## Searching films with (010) faces for a wanted electron affinity

Our question: which of 12 films with (010) faces has an electron affinity of 3.55 eV, within 0.10 eV? We calculate the electron affinity for one candidate at a time, with WC in SIESTA.

From earlier calculations, we have the following values of band gap.

| candidate | crystal structure | film | band gap (eV) |
|---|---|---|---|
| LaBO3(010) | – | 8 Å, O at the surface | 3.80 |
| SnSiO4(010) | Cmmm | 6.4 Å | 1.36 |
| Cd4PbS5(010) | C2/m | 3.9 Å | 1.86 |
| YScO3(010) | P2_1/m | 7.5 Å | 3.62 |
| PbCO3(010) | Pnma | 7.7 Å | 3.33 |
| Al3As2P(010) | Imm2 | 17.9 Å | 0.92 |
| Sn2Sb2Se5(010) | Cm | 5.9 Å | 1.05 |
| Ta3N5(010) | Cmcm | 10.2 Å | 1.30 |
| La3B3Se2O7(010) | – | 8 Å, Se at the surface | 1.64 |
| KNa2Cl3(010) | Immm | 14.8 Å | 5.15 |
| La3B3S2O7(010) | – | 8 Å, S at the surface | 2.02 |
| CaO2(010) | C2/c | 7.1 Å | 2.65 |

For films with (010) faces, past results show a trend. When the band gap is larger, the electron affinity is mostly smaller. We let this guide the search.

Candidate one is CaO2(010), with a result of 1.33 eV.

Since the value is too low, a crystal with a smaller band gap is chosen next. This is Al3As2P(010), with 0.92 eV, and it gives 4.39 eV.

Draw a straight line through the last two results. It puts the target at a band gap of about 1.39 eV. Of the candidates left, SnSiO4(010) comes nearest, at 1.36 eV. It gives 6.27 eV.

Against expectation, SnSiO4(010) moved us away from the target. The band gap does not settle everything. We continue the search. Since the value exceeds the target, the next candidate should have a larger band gap. This is La3B3S2O7(010), at 2.02 eV, which yields 3.03 eV.

A linear estimate gives a band gap of about 1.91 eV. We choose Cd4PbS5(010), whose band gap of 1.86 eV is the closest remaining. The calculation gives 3.53 eV.

We have found the crystal we were looking for. The search is over.